**How I found the pressure for a chosen volume per atom in Si2C3 (R3m)**

The question is at which pressure the volume per atom of Si2C3 (R3m) reaches 9.199 Å³, within 0.020 Å³. I answered it with PBEsol calculations in VASP. Keep in mind that I can only compute at 0, 3, 6, 9 and 12 GPa.

My first run was at 6 GPa, which gives 9.072 Å³.

At this point the value is too low. Since pressure lowers the volume per atom, I moved to 3 GPa, which gave 9.194 Å³.

That falls inside the tolerance, and the search took two runs in total.